## Candidates from crystals of three elements for a given minimum direct gap

Question: which of 9 crystals of three elements has a minimum direct gap of 2.018 eV, within 0.100 eV? The minimum direct gap is calculated for one candidate at a time, with PBEsol in SIESTA.

Earlier calculations give the volume per atom of each candidate:

```
candidate          volume per atom (Å³)
TaClO2 (P4/mmm)                    18.2
MgHgSe2 (R3m)                      28.2
CdSnF4 (R-3m)                      14.6
K3IO (Pm-3m)                       29.2
KTaO2 (P6_3/mmc)                   12.4
Si3Pb2C5 (C2)                      13.1
Li3PO4 (I-42m)                      9.8
NaFeO2 (P4_12_12)                  13.6
ZrSn3S8 (R-3m)                     23.1
```

Choice of candidate uses a trend from earlier results: among crystals of three elements, those with a larger volume per atom mostly have a smaller minimum direct gap. For CdSnF4, taken first, the minimum direct gap is 3.227 eV. Since the value is too high, a crystal with a larger volume per atom is chosen next. This is TaClO2, with 18.2 Å³, and it gives 2.042 eV. This is the crystal that was looked for, so the search stops here.